The longitudinal speed of sound across crystals of space group P4/mmm and the search for a target value

The question: which of 10 crystals of space group P4/mmm has a longitudinal speed of sound of 7.44 km/s, within 0.10 km/s? The longitudinal speed of sound is calculated with MACE-MPA-0 in MACE, one candidate at a time. The volume per atom of every candidate is known from earlier calculations. Here they are.

| candidate | volume per atom (Å³) |
|---|---|
| HfTiN2 | 10.764 |
| Sr2HfTaO6 | 13.784 |
| ZrVN2 | 10.759 |
| Ba2TaAsO6 | 14.645 |
| Ta5Mo3 | 17.165 |
| InPbS2 | 25.162 |
| SrSn2PbO6 | 13.892 |
| CaHfAl2O6 | 9.979 |
| TiTaCN | 10.335 |
| SrCaSn2O6 | 13.668 |

The trend holds within crystals of space group P4/mmm. Earlier results link a larger volume per atom to a lower longitudinal speed of sound in most cases. So the volume per atom guides the choice.

Starting with TiTaCN, we obtain 7.30 km/s. Below the target, so we move to a smaller volume per atom. CaHfAl2O6 (9.979 Å³) yields 7.51 km/s. This is the crystal we were looking for. Its result matches the target, 7.44 km/s.